It was to be determined which of 10 crystals of space group C2 has an effective electron mass of 0.69 mₑ within 0.02 mₑ. Candidates were calculated one after the other using GPAW at the GLLB-SC level. All structures had been relaxed previously, using PBEsol.

From earlier calculations, the following values of band gap are available for the candidates.

| candidate | band gap (eV) |
|---|---|
| HfSnSe2S2 | 2.1 |
| CdHgSnSe2S2 | 1.8 |
| Al6SbAs2P3 | 1.8 |
| Zn2Sn2AsP3 | 1.3 |
| ZrSi2GeO8 | 7.9 |
| LiAgP2S6 | 2.5 |
| Si2SnO6 | 6.4 |
| SiGeO4 | 7.6 |
| BiSbSe3 | 1.0 |
| Hf3Si3N8 | 3.6 |

For crystals of space group C2, it was found earlier that the effective electron mass is mostly larger where the band gap is larger. This trend is used in selecting candidates. The search was started with CdHgSnSe2S2. Its effective electron mass was found to be 0.17 mₑ. A result below the target was obtained, so Hf3Si3N8 was selected, having a larger band gap of 3.6 eV. The calculation gave 0.69 mₑ. This crystal meets the tolerance and is recorded as the result of the search, which required two runs.